The pressure is varied until the lattice parameter a of MoN (NiAs type), calculated with r2SCAN+rVV10 in the unnamed code, lies within 0.001 Å of 2.820 Å. Calculations are available only at 0, 2.5, 5, 7.5 and 10 GPa.

The first run, at 5 GPa, gives 2.826 Å. 10 GPa comes next and gives 2.813 Å. It was chosen because the value so far is too high and pressure usually shortens the lattice parameters. A straight line through the last two runs reaches the target at about 7.3 GPa. The nearest available setting, 7.5 GPa, gives 2.819 Å. This is within the tolerance, so the search ends after three runs.

Below, each run appears in the order in which it was made.

\begin{tabular}{lr}
\hline
pressure (GPa) & a (Å) \\
\hline
5 & 2.826 \\
10 & 2.813 \\
7.5 & 2.819 \\
\hline
\end{tabular}